We sought, among 8 crystals that contain magnesium, one with a density of states near the Fermi level of 0.30 states/eV per atom, within 0.05 states/eV per atom. The density of states near the Fermi level was calculated for one candidate at a time, using revTPSS in VASP 6.6.1. Structural relaxation had been carried out beforehand with PBE.

For every candidate, the mean atomic mass is available beforehand, as listed below.

| candidate | mean atomic mass (u) |
|---|---|
| MgO2 (rutile) | 18.8 |
| MgNi4Si (P-6m2) | 47.9 |
| MgO2 (fluorite) | 18.8 |
| Mg4AuBi2Sb3 (Pm) | 107.7 |
| SrMg2Al2 (Cm) | 38.0 |
| BaMg2Al2 (Cm) | 48.0 |
| MgO2 (I4_1/amd) | 18.8 |
| MgZn2Ni (P4/mmm) | 53.4 |

Among crystals that contain magnesium, a higher mean atomic mass has mostly gone with a lower density of states near the Fermi level in earlier results. The search was guided by this relation.

For MgO2 (rutile), the first candidate, the calculated density of states near the Fermi level is 1.56 states/eV per atom.

Next, Mg4AuBi2Sb3 was chosen for its higher mean atomic mass of 107.7 u, since the previous value was too high. It yields 0.08 states/eV per atom.

The result falls short of the target. Moving to a lower mean atomic mass, we calculated MgZn2Ni (53.4 u) and obtained 0.40 states/eV per atom.

With the results in hand and the search rule applied, the wanted crystal is expected to have a mean atomic mass between 53.4 u and 107.7 u. Among the candidates not yet tried, none lies in that range, and the search therefore ends here. The closest value was found for MgZn2Ni, namely 0.40 states/eV per atom.